Using PBEsol in GPAW 26.7.0, we look for the pressure that brings the lattice parameter a of CaTiO3 (cubic perovskite) to 3.8295 Å, within 0.0020 Å. We're limited here, because the only settings available for a run are 0, 1.5, 3 and 6 GPa.

We start at 0 GPa, which gives 3.8486 Å.

What we have so far is too high. Physics helps here: pressure usually shortens the lattice parameters. Following that, the next setting is 3 GPa, and it gives 3.8291 Å. This lands close enough to 3.8295 Å, so we are done after two runs.